The aim is to find the biaxial strain in the (010) plane at which the mean nearest-neighbour distance of PbZrO3 (Amm2) reaches 2.0926 Å, within 0.0008 Å. This is determined by calculations with PBEsol in VASP. Runs can be carried out at -1.6, -0.8, 0, +0.8 and +1.6 % only.

The first run, at +0.8 %, gives 2.1006 Å. The present value is too high. As stretching a crystal usually moves its atoms apart, the appropriate next setting is 0 %. The calculation at this setting gives 2.0970 Å. From the last two points, a linear estimate puts the target at roughly -0.98 %. Using -0.8 %, the nearest available setting, the calculation gives 2.0929 Å. This value agrees with the target of 2.0926 Å within the tolerance, so no further run is required.